Which of the crystals that contain silicon has the required volume per atom

Among 10 crystals that contain silicon, we seek one whose volume per atom is 14.46 Å³, to within 0.40 Å³. Each candidate is calculated in turn with PBEsol, using the unnamed plane-wave code.

For all candidates, the mean atomic mass is known in advance. The values are as follows.

```
candidate      structure  mean atomic mass (u)
Y3Ti5CdSi6          P31m                 52.46
Cd2Si       antifluorite                 84.30
TiSiN2O               Cc                 23.99
Si3C2                 Cm                 21.66
LiCo2Si          Heusler                 38.22
SnSiO4              Pnc2                 35.13
Ti2PdSi2          P4/mbm                 51.66
CoWMo2Si8           Immm                 54.95
NiSi2           fluorite                 38.29
SrPt2Si           P6_222                126.47
```

Earlier results for crystals that contain silicon show that those with a higher mean atomic mass mostly have a larger volume per atom as well. This guides the choice of the next candidate.

The first candidate is NiSi2. Its volume per atom comes out as 13.04 Å³. The result falls short of the target. We therefore turn to Ti2PdSi2, whose mean atomic mass is higher at 51.66 u, and obtain 14.48 Å³. The result matches the target of 14.46 Å³ within the tolerance, so this is the crystal we were looking for.